**Which share of Cd replaced by Zn brings the mean nearest-neighbour distance of BaCd (CsCl type) to a set value?**

We look for the share of Cd replaced by Zn that brings the mean nearest-neighbour distance of BaCd (CsCl type) to 3.52 Å, with a tolerance of 0.01 Å. Each run uses PBEsol in Quantum ESPRESSO 7.5. For this task, you pick your runs from 0, 33.3, 66.7 and 100 % and from nothing else.

Run one uses 33.3 % and returns 3.54 Å.

That is too high, and one run does not show which way to go, so the second run uses 66.7 %. It gives 3.48 Å. The target of 3.52 Å lies between the results for 33.3 % and 66.7 %, which are neighbours among the available settings. Neither result falls within the tolerance, so the search ends without a match. The closest is 33.3 % with 3.54 Å, and linear interpolation puts the target at about 44 %.